Exercise: at which biaxial strain in the (10-10) plane does the volume per atom of CdSe (wurtzite) reach 30.4 Å³, within 0.1 Å³? We answer this with calculations using PET-OMat-S in UPET 0.3.1. The runs can be done at -1, 0, +1 and +2 %. No other settings are possible.

Start with 0 %. The calculation returns 29.9 Å³. The value so far is too low. We know that stretching a crystal usually gives it more volume. So the next setting is +1 %, on the side this points to. It gives 30.2 Å³. By a linear estimate, the target is reached at about +1.7 %. We take +2 %, the nearest setting. The run gives 30.5 Å³. This is within the tolerance, so the search ends.